Finding the share of Nb replaced by Ta that gives NbN (NiAs type) the right density

Calculations with r2SCAN in the unnamed code are used to track down the share of Nb replaced by Ta at which the density of NbN (NiAs type) comes to 8.85 g/cm³, allowing a margin of 0.20 g/cm³. Because runs can only be performed at 0, 16.7, 50, 83.3 and 100 %, the question comes down to choosing among these settings.

The first run, at 16.7 %, gives 9.48 g/cm³. Since the value is too high and the direction is not yet known, a second run is made at 83.3 %. It yields 14.11 g/cm³. A straight line through the last two runs reaches the target at about 8 %. The nearest available setting is 0 %, which gives 8.33 g/cm³. No available setting delivers the target of 8.85 g/cm³ within the tolerance. It lies between the results of the neighbouring settings 0 % and 16.7 %, of which 0 % is closer at 8.33 g/cm³. Drawing a straight line between those two results suggests the target would be met at around 8 %.